So, for TiTaWN3 (Pm): which pressure brings its density to 12.444 g/cm³, to within 0.008 g/cm³? We'll work it out with MACE-MPA-0, using MACE 0.3.16. We can only run it at 0, 1.5, 3 and 4.5 GPa, so those are the settings to pick from.

At 0 GPa, the result is 12.394 g/cm³. The value so far is too low, and we know that pressure raises the density. That points us to 1.5 GPa, which gives 12.448 g/cm³. So we're within the tolerance, and that ends the search. Interpolated between the runs, the setting for exactly 12.444 g/cm³ would be around 1.39 GPa.